Adjusting biaxial strain in the (0001) plane to bring In2SeS (R3m) to a target band gap

Target for In2SeS (R3m): a band gap of 0.216 eV, within 0.020 eV. I vary the biaxial strain in the (0001) plane and calculate each setting with PBE+D3(BJ) in VASP. The settings available to me are -0.75, 0, +0.75 and +1.5 %, and no others.

I start at −0.75 %, which gives 0.619 eV. My first run was at one end of the range of settings, and its value came out too high. That leaves only settings on one side, so I ran 0 % next. It gives 0.482 eV.

The linear estimate from the last two runs is about +1.46 %. Nearest setting available: +1.5 %. Result: 0.217 eV. That is within the tolerance. At +1.5 % the value is 0.217 eV, reached after three runs.